Calculations with PET-OMat-S in UPET were used to find at which share of Se replaced by Te the mean nearest-neighbour distance of Sn3Se4S2 (single layer) came to 2.67 Å, within 0.01 Å. Runs were possible only at 0, 25, 50, 75 and 100 %.

The first calculation was done at 50 % and gave 2.71 Å. The value exceeded the target, and one run alone gave no direction. A run at 75 % followed and gave 2.74 Å. A linear estimate from the last two runs put the target at about 17 %, so the next run was at 25 %, the closest setting available. It gave 2.69 Å. From the last two runs, a linear estimate placed the target near 5 %. The closest setting that could be used was 0 %, where the value was 2.67 Å. That value was close enough to 2.67 Å, and the search stopped there, having taken four runs.